For Si3N4 (Fd-3m), the band gap is to be brought to 4.4 eV, within 0.1 eV, by choosing the share of Si replaced by Ge. Calculations with HSE06@PBE in GPAW at different settings settle the question. The crystal structures had been relaxed beforehand with a different method, PBE. Calculations are available only at 0, 33.3, 50, 83.3 and 100 %, so the answer has to be chosen from among these settings.

Starting at 0 %, the result is 4.7 eV. We started at one end of the available settings, and the value there is too high. Only the settings on the opposite side can help, so the next run uses 50 % and yields 3.8 eV. With the target between the values at 0 % and 50 %, a run at 33.3 % in between is the natural next step. It yields 4.4 eV. The result agrees with 4.4 eV to within the tolerance, and no further runs are needed.

The table below lists every run described above, in the order in which it was carried out.

| share replaced (%) | band gap (eV) |
|---|---|
| 0 | 4.7 |
| 50 | 3.8 |
| 33.3 | 4.4 |